# Screening crystals of space group Cc by maximum zone-centre phonon frequency without LO shift

One at a time, candidates from 10 crystals of space group Cc are calculated with MACE-MPA-0 in MACE 0.3.16 until one shows a maximum zone-centre phonon frequency without LO shift of 483 cm⁻¹, within 10 cm⁻¹. From earlier calculations, the mean nearest-neighbour distances of the candidates are as follows.

| candidate | mean nearest-neighbour distance (Å) |
|---|---|
| SiCO4 | 1.428 |
| Mg2SiGeO6 | 1.763 |
| GeSe4C | 2.124 |
| Hf2SiN4 | 1.874 |
| YNbCd2O6 | 2.075 |
| Mg2HfSiO6 | 1.847 |
| YNbZn2O6 | 1.982 |
| Si2PbN4 | 1.799 |
| YAlO3 | 1.839 |
| HfGeN2O | 1.848 |

Among crystals of space group Cc, a larger mean nearest-neighbour distance has mostly gone together with a lower maximum zone-centre phonon frequency without LO shift in earlier results, and the choice of candidates follows this trend. The first candidate is Mg2HfSiO6, whose maximum zone-centre phonon frequency without LO shift comes out as 935 cm⁻¹. To bring the value down, a crystal with a larger mean nearest-neighbour distance is needed. GeSe4C, with 2.124 Å, gives 477 cm⁻¹. It is thus the crystal that was looked for.